## Exercise: a search through crystals of two elements for a chosen density

In this exercise, we search 10 crystals of two elements for one with a density of 5.681 g/cm³, to within 0.200 g/cm³. Each candidate is calculated separately with PBEsol+rVV10 in VASP 6.6.1.

The table below lists the mean atomic mass of each candidate, which is already known.

```
candidate	mean atomic mass (u)
Eu2O3 (P-3m1)	70.4
WO3 (P4/nmm)	58.0
GeI2 (CdI2 type)	108.8
Cu2O (Pn-3m)	47.7
TiSe2 (CdI2 type)	68.6
TaS2 (CdI2 type)	81.7
MgB2 (cubic Laves)	15.3
TaSe2 (CdI2 type)	113.0
NiO (rock salt)	37.3
ZnS (P6_3mc)	48.7
```

We pick candidates with one trend in mind. In earlier results for crystals of two elements, a higher mean atomic mass mostly came with a higher density. Starting with TaS2, we get a density of 7.344 g/cm³. We need a lower result, which points to a lower mean atomic mass. ZnS, with 48.7 u, gives 4.220 g/cm³. Fitting a straight line through the last two results, the target lies near a mean atomic mass of 64.1 u. So we try TiSe2, with a mean atomic mass of 68.6 u, and obtain 5.587 g/cm³. This is within the tolerance, so this crystal is the one we were looking for.